Finding a wanted minimum direct gap among crystals of space group C2/m

Among 14 crystals of space group C2/m, we look for a minimum direct gap of 0.730 eV, give or take 0.100 eV. The candidates are calculated one after another using r2SCAN in VASP 6.6.1. Earlier work has given us the volume per atom for all candidates, shown in the following table.

| candidate | volume per atom (Å³) |
|---|---|
| TaSN | 19.5 |
| Li5SbO5 | 9.6 |
| TaGaO4 | 12.5 |
| ThTi2O6 | 12.9 |
| SnPb5Te6 | 34.5 |
| Li2ScSbS4 | 19.1 |
| LaScAu2O4 | 16.6 |
| NaAuO2 | 13.3 |
| SrCaCd4Sb4 | 29.9 |
| Pb4Te3Se | 33.4 |
| Sr2HfPbO6 | 14.2 |
| YCu3Au2O6 | 15.0 |
| Na2TaO3 | 11.6 |
| Mg3ZnS4 | 17.2 |

Among crystals of space group C2/m, a larger volume per atom has mostly gone with a smaller minimum direct gap in earlier results, which helps us decide what to try.

The search begins with Li2ScSbS4, which gives 1.604 eV.

That is too high, so the next candidate should have a larger volume per atom: TaSN, with 19.5 Å³. It gives 1.877 eV.

With TaSN, the result went the wrong way, so the volume per atom clearly is not the whole story. We keep searching. We need to come down, so we try a larger volume per atom: Pb4Te3Se at 33.4 Å³, which gives 0.994 eV.

Since the result is above the target, we pick a crystal with a larger volume per atom, namely SnPb5Te6 (34.5 Å³). It gives 0.788 eV.

That matches the target of 0.730 eV, so this is the crystal we were looking for, found after four runs.